The question addressed is which of 12 crystals that contain tantalum has a transverse speed of sound of 2.65 km/s, within 0.07 km/s. The transverse speed of sound is calculated one candidate at a time with MACE-MPA-0 in MACE 0.3.16. The mean atomic mass of each candidate is already known and is listed below.

| candidate | structure | mean atomic mass (u) |
|---|---|---|
| TaInSi2O8 | I-4m2 | 39.99 |
| Ta2NbSi4Ge2 | C2 | 79.16 |
| TaCo2Cu | P3m1 | 90.59 |
| TaNbC2 | Cm | 74.47 |
| TaMo | CsCl type | 138.45 |
| TaSeO | Cmmm | 91.97 |
| TaWSb2 | P-6m2 | 152.08 |
| ZrTaSi2 | Pm | 82.09 |
| ZrTaCN | P3m1 | 74.55 |
| Ta2NbCo2Cu | I4/mmm | 106.04 |
| ZrTaVSi6 | P2 | 54.63 |
| Ta3C2N | R32 | 96.81 |

For crystals that contain tantalum, it is known from earlier results that a higher mean atomic mass mostly goes with a lower transverse speed of sound. Candidates are chosen with this in mind. A first calculation was made for ZrTaSi2, giving 3.49 km/s. The last result lies above the target, which points to a crystal with a higher mean atomic mass. Ta2NbCo2Cu, at 106.04 u, produces 2.04 km/s. According to a straight line through the last two results, a mean atomic mass of about 95.96 u is needed. The nearest remaining candidate, Ta3C2N (96.81 u), gave 2.64 km/s. With this result, the crystal sought is identified, and the search is stopped.